## On the strain along [001] under uniaxial stress required for a prescribed mean nearest-neighbour distance of LiMnPO4 (Pnma)

Calculations with PET-OMat-S in UPET are used to find the strain along [001] under uniaxial stress at which the mean nearest-neighbour distance of LiMnPO4 (Pnma) is 1.725 Å, within 0.001 Å. Runs can be performed at -3, -1.5, 0, +1.5 and +3 % and at no other settings.

Starting at 0 %, the calculation returns 1.722 Å. The current value is too low. It is known that stretching a crystal usually moves its atoms apart. The search therefore moves to +3 %, which yields 1.728 Å. Linear estimation from the last two results places the target near +1.5 %. The closest setting available is +1.5 %, where the value is 1.725 Å. This value meets the target of 1.725 Å within the tolerance, and no further run is needed.

For reference, the runs described above are tabulated below in the sequence in which they were carried out.

| strain (%) | mean nearest-neighbour distance (Å) |
|---|---|
| 0 | 1.722 |
| 3 | 1.728 |
| 1.5 | 1.725 |